To find which of 13 films with (001) faces reaches an ionisation energy of 3.5 eV, to within 0.1 eV, the candidates go through PBE calculations in VASP one at a time.

From earlier calculations, the mean nearest-neighbour distance of each candidate is already known:

```
candidate     crystal structure                     film  mean nearest-neighbour distance (Å)
YNbO4(001)                 P2/c                    5.3 Å                                 1.93
Ge3SeO5(001)                  –  11 Å, Se at the surface                                 1.81
KNaTe(001)                 Pnma                   14.1 Å                                 3.21
CdSb4(001)               P2_1/c                    4.5 Å                                 2.83
KIO4(001)                I4_1/a                    6.5 Å                                 1.98
ZrO2(001)                P2_1/c                    8.0 Å                                 2.01
HfSiO4(001)              I4_1/a                    5.3 Å                                 1.74
MgTiO3(001)                C2/m                   11.8 Å                                 1.91
ScAlO3(001)                C2/m                    6.4 Å                                 1.93
SnO2(001)                  Pbcn                    5.3 Å                                 2.02
PbTe(001)             rock salt                   13.1 Å                                 3.09
ScInO3(001)                C2/m                    6.6 Å                                 2.12
CoSe2(001)                 Pa-3                    5.8 Å                                 2.38
```

A pattern from earlier results for films with (001) faces helps here: those whose mean nearest-neighbour distance is larger mostly have an ionisation energy that is lower. For ScAlO3(001), the first candidate, the result is 6.2 eV. The value is above the target, so the next choice is CdSb4(001), with a larger mean nearest-neighbour distance of 2.83 Å, and it gives 4.2 eV. The result lies above the target. We move to a crystal with a larger mean nearest-neighbour distance, PbTe(001) (3.09 Å), and get 4.7 eV. The value for PbTe(001) moves the wrong way, showing that more than mean nearest-neighbour distance matters. The search carries on. Since the result is too high, the search turns to KNaTe(001), whose mean nearest-neighbour distance is larger at 3.21 Å. Its result is 3.5 eV. That is close enough to the target to end the search, after four runs, with this crystal.